### Share of Si replaced by C required for a specified formation energy in Si3GeSn2N8 (Pm)

Objective: find the share of Si replaced by C at which the formation energy of Si3GeSn2N8 (Pm) reaches 0.626 eV/atom, within 0.070 eV/atom. Method: PBE calculations in VASP. Only the settings 0, 33.3, 66.7 and 100 % can be run.

Run 1 at 0 %: -0.348 eV/atom. Result of the first run, made at an extreme setting: too low. This leaves settings on one side only. 66.7 % is run next and gives 0.405 eV/atom. By a linear estimate, the target lies at about 86 %. Running at the nearest available setting, 100 %, gives 0.760 eV/atom. The results for the adjacent settings 66.7 % and 100 % enclose 0.626 eV/atom, yet each lies outside the tolerance. The closest result belongs to 100 % and amounts to 0.760 eV/atom. Joining the two results by a straight line gives an estimate of about 87 % for the target.

Runs described above, in the order in which they were made:

\begin{tabular}{lr}
\hline
share replaced (\%) & formation energy (eV/atom) \\
\hline
0 & -0.348 \\
66.7 & 0.405 \\
100 & 0.760 \\
\hline
\end{tabular}